We search among 9 mercury-doped crystals for one whose change in volume per atom equals 0.8 % to within 0.2 %. Each candidate is calculated in turn, using r2SCAN+D4 in the unnamed plane-wave code.

From earlier calculations, we know the distance to the site's neighbours of each candidate. The values are collected in the table below.

```
candidate    crystal structure                      defect  mean distance to neighbours (Å)
RbAu                 CsCl type  Hg-doped, cell of 32 atoms                           3.6601
ZnCN2                    I-42d  Hg-doped, cell of 48 atoms                           2.2657
Al4Ga2As3P3               P3m1  Hg-doped, cell of 48 atoms                           2.5219
Ga3InSe4                P2_1/m  Hg-doped, cell of 32 atoms                           2.6250
AlAgO2                    R-3m  Hg-doped, cell of 28 atoms                           2.2245
Al2Cu                     Cmcm  Hg-doped, cell of 36 atoms                           2.7894
LaAlO3                    R-3c  Hg-doped, cell of 70 atoms                           2.1442
Li2O              antifluorite  Hg-doped, cell of 48 atoms                           2.3510
InAgO2                    R-3m  Hg-doped, cell of 28 atoms                           2.3344
```

Earlier results for mercury-doped crystals show that those with a larger distance to the site's neighbours mostly have a smaller change in volume per atom. This trend guides the choice of which candidate to try next.

The search begins with Hg-doped AlAgO2, which yields 5.5 %. Since the value lies above the target, we turn to a crystal with a larger distance to the site's neighbours, namely Hg-doped Ga3InSe4 with 2.6250 Å, and obtain -1.0 %. The linear estimate based on the two most recent results is a distance to the site's neighbours of about 2.5141 Å. Hg-doped Al4Ga2As3P3 comes closest among the remaining crystals, at 2.5219 Å, and gives 0.8 %. With that, the search is over, since this crystal matches the target within the tolerance after three runs.